# Selecting a crystal with a target band gap from crystals that contain germanium

The question addressed here is which of 14 crystals that contain germanium has a band gap of 2.89 eV, within 0.10 eV. The band gap is calculated with AM05 in SIESTA 5.4.2 for one candidate at a time. The geometries were not relaxed anew here, but taken from an earlier relaxation with PBEsol. Each candidate's mean atomic mass is available beforehand and is given in the following table.

<table>
<tr><th>candidate</th><th>mean atomic mass (u)</th></tr>
<tr><td>Co6Si5Ge (Pmm2)</td><td>47</td></tr>
<tr><td>Ge7C (P-43m)</td><td>65</td></tr>
<tr><td>Si3Ge3N8 (P-6)</td><td>30</td></tr>
<tr><td>ZrHfGe2O8 (C222)</td><td>45</td></tr>
<tr><td>Ge2TeSe (R-3m)</td><td>88</td></tr>
<tr><td>LaCo2Ge2 (I4/mmm)</td><td>80</td></tr>
<tr><td>Hf2GeN4 (P2_1/m)</td><td>69</td></tr>
<tr><td>MgGeN2 (Pna2_1)</td><td>31</td></tr>
<tr><td>Sc2GeTe2Se2 (Imm2)</td><td>82</td></tr>
<tr><td>Si9Ge5 (R3m)</td><td>44</td></tr>
<tr><td>TaGe2BiO6 (Amm2)</td><td>63</td></tr>
<tr><td>Si7Ge (R3m)</td><td>34</td></tr>
<tr><td>LaFe2Ge2 (I4/mmm)</td><td>79</td></tr>
<tr><td>Cd2Ge2Bi3P (C2)</td><td>128</td></tr>
</table>

Earlier results for crystals that contain germanium show that those with a higher mean atomic mass mostly have a smaller band gap, and this trend guides the choice of candidates.

The first crystal calculated is LaCo2Ge2, which gives 0.00 eV.

With the value too low, the next choice is Si3Ge3N8, which has a lower mean atomic mass of 30 u and gives 3.22 eV.

Drawing a straight line through the two most recent results places the target near a mean atomic mass of 35 u, so Si7Ge, the closest of those left at 34 u, is calculated next and yields 0.47 eV.

The result lies below the target, so the next candidate should have a lower mean atomic mass. This is MgGeN2, whose mean atomic mass is 31 u, and it yields 2.83 eV.

With this result, the crystal in question is identified as the one that was sought, after four runs in total.